**Volume per atom of AlGa3Sb4 (Cm) as a function of biaxial strain in the (001) plane**

Question: at which biaxial strain in the (001) plane does the volume per atom of AlGa3Sb4 (Cm) reach 30.259 Å³, within 0.060 Å³? We answer this with MACE-MPA-0 calculations in MACE 0.3.16. The list of possible settings is fixed: -1.2, 0, +1.2 and +2.4 %. Runs at other settings are not possible.

The first run, at 0 %, gives 29.827 Å³.

The last result is too low. The relevant physics is that stretching a crystal usually gives it more volume. +1.2 % lies on the side this suggests. Its result is 30.219 Å³. The result falls within the tolerance. The search is done, with two runs in total.